Which of the 11 crystals of space group P2/m has a formation energy within 0.08 eV/atom of -0.42 eV/atom? I calculated the candidates in turn with SevenNet-l3i5+D3(BJ), using SevenNet.

The mean atomic mass of each candidate is already known and is listed below.

| candidate | mean atomic mass (u) |
|---|---|
| ZrHfS4 | 66.3 |
| RbY2AgF8 | 43.6 |
| Cd4SiGeO8 | 48.5 |
| Hf3TiS8 | 70.0 |
| Bi4Se3S3 | 116.9 |
| Hf3SnS8 | 75.9 |
| SiGeSn2O8 | 38.8 |
| ZrPtS4 | 69.1 |
| BiSbTe3 | 142.7 |
| Si3GeO8 | 23.7 |
| Cd4SiSnO8 | 51.7 |

As a guide, earlier results for crystals of space group P2/m suggest that a higher mean atomic mass usually goes with a higher formation energy, and candidates are chosen on that basis. For the first candidate, Hf3SnS8, the formation energy comes out as -1.41 eV/atom. That is too low, so the next candidate should have a higher mean atomic mass: Bi4Se3S3, at 116.9 u. It gave -0.43 eV/atom. This crystal is therefore the one that was sought.